We seek the biaxial strain in the (0001) plane for which the maximum atomic spin moment of MnSiSb2 (P3m1) equals 3.015 μB within 0.010 μB. The calculations are done with LDA using VASP 6.6.1. Runs were possible only at the settings -1.5, 0, +1.5 and +3 %.

The first run, at 0 %, gives 3.097 μB. The result is above the target. With only one point, the direction is unknown. A run at -1.5 % gives 3.012 μB. This is close enough to the target value of 3.015 μB. The search therefore ends. By interpolation, the setting for exactly 3.015 μB is about -1.45 %.